This brief records a search for the biaxial strain in its plane that brings the minimum direct gap of BSb (single layer) to 0.309 eV, to within 0.004 eV, using PBEsol as implemented in ABINIT 10.8.3. The runs were restricted to -1, 0, +1 and +2 %, and no other settings can be evaluated.

The search begins at -1 %, which gives 0.276 eV. An extreme setting was used for the first run, and the resulting value fell short of the target. The remaining settings all lie on one side of it. Of these, 0 % came next and gave 0.306 eV. This lies within the tolerance, and the search ends here.